**A screen of crystals that contain antimony for a chosen mean nearest-neighbour distance**

The target is a mean nearest-neighbour distance of 2.8776 Å, within 0.0300 Å, and the candidates are 11 crystals that contain antimony. Calculations with rVV10 in the unnamed code are run for one candidate after another. The candidates are listed below together with their mean atomic mass, which does not need to be calculated.

| candidate | mean atomic mass (u) |
|---|---|
| Sc5SbTe7Se2 (P3m1) | 93.18 |
| GeBi2Sb2Te7 (P3m1) | 135.61 |
| GeSnSb4Se8 (C2/m) | 93.58 |
| AlGaB2Sb4 (Pmm2) | 75.67 |
| SbBr3O (C2/m) | 75.49 |
| Ge2Sb2O5 (P-3m1) | 52.09 |
| Sb2H2C9S2Cl2 (P-1) | 28.74 |
| Ga2SbI (P3m1) | 97.03 |
| GaInSbN (P3m1) | 80.08 |
| SnBiSbTe4 (R-3m) | 137.12 |
| NiSbS3 (C2/m) | 55.33 |

Earlier results for crystals that contain antimony show that those with a higher mean atomic mass mostly have a larger mean nearest-neighbour distance. The next candidate is chosen with this in mind. The first candidate is Ge2Sb2O5, with a calculated mean nearest-neighbour distance of 2.3242 Å. The last result falls short of the target, so GeSnSb4Se8 is calculated next, with a higher mean atomic mass of 93.58 u. It gives 2.8658 Å. The search is complete after two runs, because this crystal matches the target within the tolerance.